# Search among crystals of space group I4_1md for a target formation energy

This search looked among 9 crystals of space group I4_1md for one with a formation energy of -0.57 eV/atom, within 0.10 eV/atom. Candidates were calculated one after another using r2SCAN+rVV10 in the unnamed plane-wave code.

Before the search, the volume per atom of each candidate was already known from earlier calculations:

| candidate | volume per atom (Å³) |
|---|---|
| SiGeO4 | 8.49 |
| IrRuO4 | 10.42 |
| LaInBi | 32.26 |
| NiAsO4 | 9.16 |
| LaInSb | 30.68 |
| HfSiO4 | 10.12 |
| TiTaO4 | 11.25 |
| TaCrO4 | 10.79 |
| LaInPb | 31.34 |

For crystals of space group I4_1md, earlier results indicated that the formation energy is mostly higher where the volume per atom is larger. This was used to pick candidates.

First, HfSiO4 was calculated, giving -3.21 eV/atom. The result was below the target, and the next candidate was chosen with a larger volume per atom. This was LaInBi (32.26 Å³), which gave -0.61 eV/atom. This was the crystal that had been looked for, and the search ended after two runs.